**Searching crystals that contain indium for a wanted volume per atom**

Which of 10 crystals that contain indium has a volume per atom of 23.347 Å³, within 0.700 Å³? The volume per atom was calculated with LDA in Quantum ESPRESSO 7.5, one candidate at a time. Below are the candidates with their mean atomic mass, a property known in advance.

```
candidate  structure  mean atomic mass (u)
Al2InSb3       I-4m2                  89.0
InCuPb2       P4/mmm                 148.2
InTlTe2       I4/mcm                 143.6
YSc2InO6          R3                  39.0
In2Pd8Se      P4/mmm                 105.5
In3BP4         P-43m                  59.9
AlInAs2          R3m                  72.9
ScInGeS         P3m1                  66.1
Sc2AlInN4       R-3m                  36.0
GaInSe2        P-6m2                  85.6
```

Within crystals that contain indium, the mean atomic mass and the volume per atom have mostly risen together in earlier results: a higher mean atomic mass, a larger volume per atom. That helps decide where to look.

The first candidate is In2Pd8Se, whose volume per atom comes out at 15.465 Å³. Too low, so we looked for a higher mean atomic mass. The choice is InCuPb2, whose mean atomic mass is 148.2 u, and the result is 23.049 Å³. That settles it. This crystal is the one looked for, after two runs in total.